## Screening films that contain nickel for a target electron affinity

We look for a crystal with an electron affinity of 3.7 eV, within 0.1 eV, among 15 films that contain nickel. Each candidate is calculated separately with PBEsol, using VASP. For each candidate, the mean nearest-neighbour distance has been computed before. The following table lists these values.

```
candidate          crystal structure    film  mean nearest-neighbour distance (Å)
Hf2NiPtSn2(11-20)                R3m   4.4 Å                                 2.52
ZnNiAs2Te2(100)               Pmn2_1   4.3 Å                                 2.38
Sc2Ni2SnTe(11-20)                R3m   8.6 Å                                 2.52
CaZrNi2Sb2(11-20)                R3m   8.7 Å                                 2.55
LaNiBi(110)             half-Heusler  11.7 Å                                 2.70
LuNiSb(110)             half-Heusler   4.4 Å                                 2.51
Mg3NiC4(010)                    Immm   8.6 Å                                 1.71
NiS2(110)                       Pa-3   3.9 Å                                 2.10
LuNiP(110)              half-Heusler   4.1 Å                                 2.37
ScNiSb(110)             half-Heusler   4.3 Å                                 2.42
La2ZnNiO6(11-20)                 R-3   5.5 Å                                 1.96
LiNiO2(100)                     C2/m   9.5 Å                                 1.90
NiS(101)                    P4_2/mmc   8.5 Å                                 2.12
NiTeSe(11-20)                   P3m1   3.7 Å                                 2.34
TiNiSn(110)             half-Heusler   4.1 Å                                 2.37
```

Previous work on films that contain nickel indicates that a larger mean nearest-neighbour distance usually accompanies a smaller electron affinity. This relation helps decide which candidate to try next. Starting with NiS2(110), we obtain 5.3 eV. Since the last result is too high, CaZrNi2Sb2(11-20) is chosen next for its larger mean nearest-neighbour distance of 2.55 Å. The calculation gives 3.6 eV. That value is close enough to the target of 3.7 eV, so this crystal is the one sought.